Which of the crystals of three elements has the formation energy we are after?

Which of 14 crystals of three elements has a formation energy of -2.076 eV/atom, within 0.100 eV/atom? We calculate the formation energy with mBEEF in VASP 6.6.1, one candidate at a time.

Each candidate comes with a known mean atomic mass, shown in this table.

```json
[
  {"candidate": "VNi4Mo (Pmmn)", "mean atomic mass (u)": 63.61},
  {"candidate": "Sr2MgS3 (P-3m1)", "mean atomic mass (u)": 49.29},
  {"candidate": "Ba4ClF7 (Pm)", "mean atomic mass (u)": 59.81},
  {"candidate": "Ta2VC3 (P-3m1)", "mean atomic mass (u)": 74.81},
  {"candidate": "Ta2Al3Pt (R-3m)", "mean atomic mass (u)": 106.32},
  {"candidate": "Sn2PbSe3 (P-3m1)", "mean atomic mass (u)": 113.59},
  {"candidate": "Sn2PbS3 (P-3m1)", "mean atomic mass (u)": 90.13},
  {"candidate": "Nb3Al2Mo3 (R32)", "mean atomic mass (u)": 77.57},
  {"candidate": "InAgSe2 (R-3m)", "mean atomic mass (u)": 95.16},
  {"candidate": "Sn2PbTe3 (P-3m1)", "mean atomic mass (u)": 137.90},
  {"candidate": "LaGaO3 (cubic perovskite)", "mean atomic mass (u)": 51.33},
  {"candidate": "Al2W5Mo (P-4m2)", "mean atomic mass (u)": 133.64},
  {"candidate": "Cr2Pd3Pt5 (Pm)", "mean atomic mass (u)": 139.87},
  {"candidate": "IrWO4 (Cmmm)", "mean atomic mass (u)": 73.34}
]
```

To choose the next candidate, we use a trend seen in earlier results for crystals of three elements: those with a higher mean atomic mass mostly have a higher formation energy.

Our first run is for Sn2PbTe3, which gives -0.292 eV/atom.

We need a lower result, which points to a lower mean atomic mass. Sn2PbS3, with 90.13 u, gives -0.393 eV/atom.

That is too high, so the next candidate should have a lower mean atomic mass: Sr2MgS3, with 49.29 u. It gives -2.068 eV/atom.

This is within the tolerance, so this crystal is the one we were looking for.